The target is a density of 5.816 g/cm³ for SiGe2Pb (P-4m2), within 0.004 g/cm³. The setting to vary is strain along [100] under uniaxial stress. Each run uses PET-OMat-S in UPET. The settings at which a calculation may be performed are restricted to -1.2, 0, +1.2 and +2.4 %.

Start at −1.2 %. The result is 5.846 g/cm³. So far the result was too high. It is known that stretching a crystal usually lowers its density. That pointed to 0 % as the next setting. The run gave 5.817 g/cm³. This is within the tolerance. The search ends here.